To find out at which biaxial strain in the (001) plane the density of La2ZnAgSb4 (P-4m2) equals 7.364 g/cm³ to within 0.010 g/cm³, a series of r2SCAN calculations was run in VASP. Only the settings -3, -2, -1 and 0 % were available for the runs.

I started with a run at 0 %, which gives 7.298 g/cm³. It is known that stretching a crystal usually lowers its density. As the current value was too low, this pointed towards −1 %, and that run returned 7.370 g/cm³. Since this result lies within the tolerance, the search was complete after two runs. If one interpolates between the runs, the value of exactly 7.364 g/cm³ would lie at about −0.92 %.